At which shear strain between [110] and [001] does the mean nearest-neighbour distance of Cu2AgSn (Heusler) reach 2.6485 Å, within 0.0030 Å? We answer this with PBEsol calculations in VASP 6.6.1. Runs can be carried out at 0, +1.5, +3 and +4.5 % but not in between or beyond these settings.

The search begins at 0 %, with a result of 2.7100 Å.
Next came +3 %, which gave 2.6700 Å. It was chosen because the first run, made at the outermost setting, had produced a value that was too high, leaving only the settings on one side.
From a linear estimate based on the last two runs, the target lies at about +4.6 %. Running at +4.5 %, the nearest available setting, yields 2.6501 Å.
The result falls within the tolerance, which completes the search in three runs.